Which of 14 crystals that contain germanium has a formation energy of -2.577 eV/atom, within 0.100 eV/atom? The formation energy is calculated with MACE-MPA-0 in MACE, one candidate at a time. Earlier calculations provide the volume per atom for each candidate, as listed in the table.

| candidate | structure | volume per atom (Å³) |
|---|---|---|
| MgGeSbAs | Ama2 | 28.980 |
| ZrNbGe2S8 | Immm | 21.089 |
| YMn6Si3Ge2Sn | P-6m2 | 14.599 |
| TiSi2GeO8 | Pm | 9.083 |
| HfTaSi2Ge2 | C2 | 16.047 |
| Ge2SiN4 | spinel | 9.593 |
| ZrHfCo4Ge4 | Cmmm | 14.616 |
| Zr2TiGeO8 | Pmmm | 11.757 |
| Si3GeSn2N8 | Cc | 13.004 |
| NbGe3O8 | P-4m2 | 10.501 |
| Ge2Bi2Se5 | Cm | 28.884 |
| Ag2GePbTe4 | Ama2 | 31.971 |
| MgCdGe2As4 | I-4 | 25.993 |
| Li2Sc2SiGe3O12 | P1 | 12.297 |

Earlier results for crystals that contain germanium show that those with a larger volume per atom mostly have a higher formation energy. This guides the choice of candidate.

For ZrNbGe2S8, the first candidate, the formation energy is -0.569 eV/atom. The value exceeds the target. A smaller volume per atom is called for. Ge2SiN4 has 9.593 Å³ and gives -0.262 eV/atom. The calculation for Ge2SiN4 moved away from the target. So the rule based on the volume per atom does not always hold. The search proceeds. Since the result is too high, TiSi2GeO8 comes next. Its volume per atom of 9.083 Å³ is smaller. The calculation gives -2.598 eV/atom. This crystal meets the target of -2.577 eV/atom. No more candidates need testing.